At which strain along [11-20] under uniaxial stress does the minimum direct gap of Se (P3_221) reach 0.472 eV, within 0.004 eV? This is determined by calculations with PBEsol in Quantum ESPRESSO. The geometries were taken from an earlier relaxation with PBE+D3(BJ). No settings other than -0.8, 0, +0.8 and +1.6 % were considered in the calculations.

A first run is made at 0 %. It gives 0.453 eV. The value is too low. Since one run does not show which way to go, a second run is made at +0.8 %. It gives 0.472 eV. The target 0.472 eV is thereby reached within the tolerance, and no further runs were made.